The task is to find the strain along [010] under uniaxial stress at which WMo3N4 (C2/m) has a mean nearest-neighbour distance of 2.165 Å, within 0.001 Å. The runs use r2SCAN in VASP. Runs can be made only at -3, -1.5, 0, +1.5 and +3 %. Settings in between cannot be run.

Start at -3 %. Result: 2.157 Å. Because stretching a crystal usually moves its atoms apart and the current value is too low, the next setting to try is 0 %. This yields 2.161 Å. A straight line through the last two runs reaches the target at about +3.0 %. The nearest available setting is +3 %. It gives 2.165 Å. That meets the tolerance, and the search stops after three runs.